## Matching a wanted band gap within crystals that contain antimony

We look for a crystal with a band gap of 5.027 eV, give or take 0.200 eV, among 11 crystals that contain antimony. Each candidate is calculated in turn with G0W0@PBE in VASP. We took the structures as relaxed with PBEsol and did not relax them again. We start from the known mean atomic mass of each candidate, listed here.

```
candidate	structure	mean atomic mass (u)
B2SbP	P-4m2	44
KSbF6	Fm-3m	34
ScPdSb	half-Heusler	91
CaSb2O6	P-31m	42
Al2GaInSbAs3	P1	73
Al3GaSb4	P-4m2	80
Al2In2SbAsP2	Pm	68
Al3InSb2As2	P-4m2	74
B3SbO6	C2	25
KBeSb	P6_3/mmc	57
CsK2Sb	Heusler	83
```

In crystals that contain antimony, as earlier results show, the band gap mostly decreases as the mean atomic mass becomes higher. This served as our guide in the search.

1. We start with Al2GaInSbAs3, which gives 1.228 eV.
2. To bring the value up, we take B2SbP, which has a lower mean atomic mass (44 u). This gives 1.129 eV.
3. The result for B2SbP moved away from the target, against the rule of thumb, so the mean atomic mass is not all that counts. We continue the search. To bring the value up, we take B3SbO6, which has a lower mean atomic mass (25 u). This gives 5.904 eV.
4. The next candidate is chosen with a straight line through the last two results, which meets the target at a mean atomic mass of about 28 u. This is closest to KSbF6 (34 u), which gives 10.457 eV.
5. Here the result for KSbF6 went against the trend in mean atomic mass, moving away from the target. We take this into account and continue. Since the value is too high, the next choice is CaSb2O6, with a higher mean atomic mass of 42 u. Its result is 4.891 eV.

This is the crystal we were looking for, so the search ends here.